Here, 16 crystals of four elements are candidates. One of them should have a volume per atom of 33.179 Å³, within 0.900 Å³. The candidates are calculated one by one with PBEsol, using GPAW. The mean atomic mass of each candidate is available beforehand. It is shown here.

| candidate | mean atomic mass (u) |
|---|---|
| Sr2ScTaO6 (P4/mmm) | 49.7 |
| AlGa3SbAs3 (P3m1) | 72.8 |
| Ba2YBiO6 (Fm-3m) | 66.9 |
| LuAl2BiO6 (P4/mmm) | 53.4 |
| Al2W4CN (P-3m1) | 101.9 |
| TiNiPtRu (P4mm) | 100.7 |
| ZnCdHg2Te4 (I-42m) | 136.2 |
| HgPb2Te2S (P3m1) | 150.4 |
| TaAl7CuMo2 (Cm) | 56.8 |
| MgInHC (P4/mmm) | 38.0 |
| ZrCu2PbS4 (Pm) | 69.2 |
| Na2AlGaTe4 (Pc) | 81.6 |
| Ba2Na2H3F3 (P-4m2) | 38.1 |
| TiVSiGe (Cm) | 49.9 |
| BaSrP4O12 (P2/m) | 30.0 |
| K2GeSnCl6 (P4/mmm) | 48.2 |

For crystals of four elements, earlier results indicate that mean atomic mass and volume per atom mostly rise together. The candidates are chosen with this in mind.

The first choice is TaAl7CuMo2, with a result of 14.890 Å³.

This is too low. So a crystal with a higher mean atomic mass is taken next: HgPb2Te2S, with 150.4 u. It gives 37.865 Å³.

The last two results are joined by a straight line. It meets the target near a mean atomic mass of 131.3 u. So ZnCdHg2Te4 is taken, at 136.2 u, and gives 32.506 Å³.

This is the crystal that was looked for, and the search ends.